# Target lattice parameter c of FePdAs2Se2 (P2_1): search over pressure

At which pressure does the lattice parameter c of FePdAs2Se2 (P2_1) reach 5.8034 Å, within 0.0060 Å? This is determined by calculations with PBEsol in GPAW. No settings other than 0, 2.5, 5, 7.5 and 10 GPa were considered in the calculations.

The first run, at 10 GPa, gives 5.7441 Å. The next run used 7.5 GPa, which gave 5.7711 Å. This setting was chosen on the side indicated by physics, since pressure usually shortens the lattice parameters and the preceding value was too low. By a linear estimate from the last two runs, the target lies at about 4.5 GPa. The run is made at the nearest available setting, 5 GPa, and gives 5.8003 Å. The deviation from the target is within the tolerance. The search was therefore closed.